## Determination of the biaxial strain in the (001) plane that gives Sr2SnO4 (I4/mmm) the required minimum direct gap

This section describes a search for the biaxial strain in the (001) plane that brings the minimum direct gap of Sr2SnO4 (I4/mmm) to 5.984 eV, within 0.030 eV. All runs use GLLB-SC in GPAW. All calculations were performed on structures that had been relaxed beforehand with r2SCAN. Calculations are available only at the following settings: -2, -1, 0, +1 and +2 %.

A first calculation is carried out at +2 %. It gives 5.601 eV. With the first run placed at the limit of the range and its value below the target, the choice of direction is fixed. The workflow proceeds to +1 %, for which the result is 5.716 eV.

On a linear estimate from the last two runs, the target lies near -1.3 %. The closest setting available is -1 %, and the result there is 5.970 eV. This is sufficiently close to 5.984 eV, and the search concludes at this point.